In this exercise I search 15 crystals of three elements for an effective hole mass of 1.69 mₑ, within 0.06 mₑ, calculating one candidate at a time with LDA in SIESTA. All calculations start from structures relaxed with another method, PBE.

The table below lists the band gap of each candidate, taken from earlier calculations.

```
candidate         band gap (eV)
YNbO4 (P2/c)                3.3
KLiS2 (P3m1)                1.0
Al5AsP4 (I-4)               1.4
ScAlO3 (R3c)                4.6
ScAlN2 (R-3m)               0.4
AlIn5P6 (Pm)                0.7
ScGaAs2 (R3m)               0.6
Sc2ZnSe4 (I-42m)            2.0
Hf3Ge3N8 (P-6)              1.4
In2HgS4 (P-42m)             1.0
ZrGeO4 (Cmmm)               1.0
Nb2Pb2O7 (Fd-3m)            1.1
ScNbO4 (P-4m2)              1.8
Al3InN4 (P3m1)              1.5
MgZn4O5 (Cm)                1.2
```

In earlier results for crystals of three elements, the band gap and the effective hole mass mostly rise together: a larger band gap usually means a larger effective hole mass. I let this guide the search. My first calculation is for Al5AsP4, which gives 0.31 mₑ. Since the value is too low, I move to YNbO4, whose band gap is larger at 3.3 eV. The result is 1.73 mₑ. With this result I have found the crystal I was looking for.